# Setting the density of Ta2Ni (I4/mcm) through the share of Ni replaced by Pt

Using EAM in LAMMPS, I looked for the share of Ni replaced by Pt that brings the density of Ta2Ni (I4/mcm) to 15.668 g/cm³, to within 0.100 g/cm³. Keep in mind that we can run it at 0, 25, 50, 75 and 100 %, and at no other setting.

The first setting tried was 0 %, and it gave 15.085 g/cm³. Next comes 25 %, with a result of 15.732 g/cm³. The reason for this choice is that the first run, at an end of the available settings, gave a value that was too low, which leaves only one side open. This result is close enough to 15.668 g/cm³, so no further runs are needed. The search took two runs in total. Between the runs, an interpolation puts exactly 15.668 g/cm³ at about 22.5 %.